Tuning the share of Se replaced by S to reach a chosen mean nearest-neighbour distance for MgSe (rock salt)

Task: find the share of Se replaced by S that gave MgSe (rock salt) a mean nearest-neighbour distance of 2.7086 Å, to within 0.0070 Å. The calculations were done with MACE-MPA-0+D3(BJ) in MACE. Calculations were limited to the settings 0, 25, 50 and 100 %.

The first run, at 25 %, gave 2.6774 Å. The value was too low. Since one run could not tell us the direction, we tried 50 % next and obtained 2.6425 Å.

Treating the last two results as lying on a straight line gave an estimate of about 3 %, so the next run was made at 0 %, yielding 2.7091 Å. The value was within the tolerance of the target, which ended the search.